To find a crystal with a formation energy of -1.3203 eV/atom within 0.0600 eV/atom among 15 crystals that contain copper, candidates are calculated one after another with PBE in Quantum ESPRESSO 7.5. For all candidates, the mean atomic mass is available beforehand:

```
candidate     structure  mean atomic mass (u)
Al7Co2Cu3Ru2       P4mm                 49.97
CuInS2            I-42d                 60.62
AlNi2Cu2         I4/mmm                 54.29
NiCu5Sn6            R-3                 90.72
Mn2NiCuSb2          R3m                 79.27
Cu3Ru              Pmmm                 72.93
SrCu2P2O6        I4/mcm                 33.88
Cu2SeS            P-6m2                 59.53
Ba2CuSb2O6       I4/mmm                 61.61
NiCu7              Cmmm                 62.94
Cu5Ag7Sn3Sb        Pmm2                 96.92
CuSe           P4_2/mmc                 71.26
CoCuAs4             P-1                 70.36
AlGaCu2Se4        P-3m1                 67.46
AlGaCu2O4          Pnnm                 35.97
```

Within crystals that contain copper, those with a higher mean atomic mass have mostly shown a higher formation energy in earlier results, and the selection follows this rule.

Calculation starts with Cu2SeS, whose formation energy comes out at -0.1398 eV/atom. A value that is too high calls for a lower mean atomic mass, so SrCu2P2O6, whose mean atomic mass is 33.88 u, is calculated next, giving -1.3256 eV/atom. With this result the crystal sought is found, and no further candidates are examined.